For MnFePt2 (Pmmm), we search for the strain along [010] under uniaxial stress that gives a volume per atom of 13.526 Å³ within 0.004 Å³. The calculations use PBEsol in VASP. The available settings are -3, -2, -1 and 0 %, and no others.

Our first run uses -3 % and returns 13.503 Å³. The current result is too low. It is known that stretching a crystal usually gives it more volume. The search accordingly steps to -2 %, where the value becomes 13.524 Å³. This is close enough to the target of 13.526 Å³, which ends the search after two runs.